Finding the strain along [001] under uniaxial stress at which Ag3W4 (Fmm2) reaches a target volume per atom

In this protocol the strain along [001] under uniaxial stress is varied until the volume per atom of Ag3W4 (Fmm2), calculated with r2SCAN in the unnamed code, matches 16.263 Å³ within 0.020 Å³. Runs are available at -4.5, -3, -1.5 and 0 % and at no other setting.

We begin at 0 %, where the calculation yields 16.386 Å³.

As the current result is too high and stretching a crystal usually gives it more volume, the search continues on the side this indicates, with −1.5 %. That run gives 16.253 Å³. With this value inside the tolerance, the search is complete after two runs.